# Which of the crystals of space group Cmmm that contain palladium reaches the wanted shear modulus

Using MACE with MACE-MPA-0, the workflow calculates the shear modulus of 13 crystals of space group Cmmm that contain palladium one by one until it finds a value of 31.43 GPa, within 2.00 GPa. For each candidate, the formation energy is known from previous calculations. The values are as follows.

```
candidate,formation energy (eV/atom)
LaNiPd4,-0.540
LaGa2Pd,-0.773
SrPd4Pt,-0.424
Fe4Co3Pd,-0.009
TiNbPd14,-0.319
LaNi2Pd3,-0.474
Fe2Ni9Pd,-0.041
CoPdIr2Si8,-0.418
Ni3Pd,0.058
PdIr3Si8,-0.433
SrPd3Pt2,-0.469
Ni5Pd2Pt,0.008
MnFePdPt,-0.139
```

Earlier results for crystals of space group Cmmm that contain palladium indicate that a higher formation energy mostly goes with a higher shear modulus, and the workflow uses this to choose among the candidates.

The first calculation, for Ni5Pd2Pt, yields 79.42 GPa. This is too high, so the next candidate should have a lower formation energy. The choice is LaNiPd4, whose formation energy is -0.540 eV/atom, and it gives 45.99 GPa. Since the result lies above the target, a crystal with a lower formation energy is taken next: LaGa2Pd, at -0.773 eV/atom, which gives 32.02 GPa. This crystal satisfies the target within the tolerance, which ends the search after three runs.